This search covers 8 crystals of the CsCl type that contain palladium. The goal is a maximum zone-centre phonon frequency without LO shift of 131 cm⁻¹, within 3 cm⁻¹. Each candidate is calculated in turn with MACE-MPA-0 in MACE.

The mean atomic mass is already known for each candidate. It is listed below.

| candidate | mean atomic mass (u) |
|---|---|
| CuPd | 84.98 |
| TiPd | 77.14 |
| NiPd | 82.56 |
| AlPd | 66.70 |
| FePd | 81.13 |
| MnPd | 80.68 |
| InPd | 110.62 |
| LiPd | 56.68 |

Among crystals of the CsCl type that contain palladium, a higher mean atomic mass usually goes with a lower maximum zone-centre phonon frequency without LO shift. The search uses this to pick the next candidate. Candidate one is NiPd. Its calculated maximum zone-centre phonon frequency without LO shift is 197 cm⁻¹. The value exceeds the target. The search moves to a higher mean atomic mass. CuPd has 84.98 u and gives 197 cm⁻¹. The result is above the target. The next candidate should have a higher mean atomic mass. That is InPd, at 110.62 u, which gives 131 cm⁻¹. The result is within the tolerance of the target. This crystal is the answer, found after three runs.